**How the strain along [001] under uniaxial stress sets the density of Ba3SrZr2O8 (Amm2)**

To find the strain along [001] under uniaxial stress for which the density of Ba3SrZr2O8 (Amm2) equals 5.67 g/cm³ within 0.01 g/cm³, we run a series of rigid-ion Morse calculations in LAMMPS 22 Jul 2025. The calculations are limited to a fixed set of settings, namely -1.5, 0, +1.5 and +3 %.

The search begins at 0 %, with a result of 5.73 g/cm³. It is well established that stretching a crystal usually lowers its density. With the current value too high, the sensible next choice is +3 %, and it yields 5.61 g/cm³. A linear estimate through the two most recent results points to about +1.5 %. At +1.5 %, the nearest setting available, we get 5.67 g/cm³. With the result inside the tolerance around the target of 5.67 g/cm³, the search is complete.